This search covers 11 crystals that contain antimony. The target is a shear modulus of 58 GPa, within 3 GPa, and each candidate gets its own PBE run in VASP 6.6.1. The table lists the volume per atom of each candidate from earlier calculations.

```
candidate           structure  volume per atom (Å³)
Zr4Co4Sb3As             P-43m                 18.34
Zr2Rh2BiSb                R3m                 21.68
AlGaSbP                   R3m                 25.47
Al3GaSbAs2P              Amm2                 24.38
Sb2Te2S                  C2/m                 32.43
IrSb3                    Im-3                 25.86
TaFeSb           half-Heusler                 17.58
Al3Sb2As                P-4m2                 27.91
Al2SbAs                  P3m1                 26.80
NaSbO3       cubic perovskite                 12.43
GaIn2Sb2As               P3m1                 32.07
```

Among crystals that contain antimony, volume per atom and shear modulus mostly move in opposite directions: a larger volume per atom tends to mean a lower shear modulus. This guides our choice.

We start with Sb2Te2S, which gives 10 GPa.

That falls short. A smaller volume per atom should help, so we take Zr2Rh2BiSb with 21.68 Å³. It yields 57 GPa.

That matches 58 GPa. The search ends after two runs.